**Searching among crystals of space group R-3 for a given band gap**

Calculations with r2SCAN in GPAW are used to search 9 crystals of space group R-3 for one whose band gap comes to 2.68 eV, allowing a deviation of 0.20 eV, with one candidate calculated at a time.

The table below gives the formation energy of the candidates, taken from earlier calculations.

| candidate | formation energy (eV/atom) |
|---|---|
| MnSnO3 | -1.8635 |
| Na3YCl6 | -2.3150 |
| MnGeO3 | -1.8770 |
| CdTiO3 | -2.5279 |
| ScAlO3 | -3.5023 |
| Ni3PtAs8 | -0.3423 |
| TiNbAl10 | -0.2419 |
| ZrMnO3 | -2.9467 |
| Lu4Ti3O12 | -3.5745 |

Previous results for crystals of space group R-3 suggest an opposing trend: where the formation energy is higher, the band gap is mostly smaller, and the search draws on this. The search begins with MnSnO3, whose band gap comes out as 0.99 eV. The result lies below the target, so the next candidate should have a lower formation energy. This is ZrMnO3, whose formation energy is -2.9467 eV/atom, and it yields 2.80 eV. This is accordingly the crystal that the search set out to find.